For Ti2CN (R-3m), the strain along [0001] under uniaxial stress is varied until the uniaxial stress reaches -3.889 GPa within 0.700 GPa, with each run calculated by PBEsol in VASP 6.6.1. At settings other than -1.6, -0.8, +0.8 and +1.6 %, no runs could be done.

At +1.6 %, the first calculation gives 7.193 GPa.

Up to this point the value was too high. It is known that more stretching needs more tensile stress, so the search moved to +0.8 % and obtained 3.608 GPa.

From a straight line through the last two runs, the target should be reached near -0.87 %. The run at -0.8 %, the nearest available setting, gives -3.634 GPa.

The result lies close enough to -3.889 GPa to count as a match, and the search stopped here.